Finding the biaxial strain in the (0001) plane at which VSnSe4 (P-3m1) reaches a target mean nearest-neighbour distance

Which biaxial strain in the (0001) plane gives VSnSe4 (P-3m1) a mean nearest-neighbour distance of 2.5854 Å? We accept results within 0.0010 Å. The calculations use GPAW 26.7.0 with PBE+D3(BJ). Only a fixed set of settings can be used. These are -3.6, -2.4, -1.2 and 0 %.

Our first calculation is at 0 %. It yields 2.6121 Å. From physics we know that stretching a crystal usually moves its atoms apart. The current value is too high, so we move to -1.2 %. The result is 2.6026 Å. We draw a straight line through the last two results. It meets the target near -3.4 %. We run at -3.6 %, the closest setting, and get 2.5848 Å. This is close enough to 2.5854 Å. The search ends after three runs.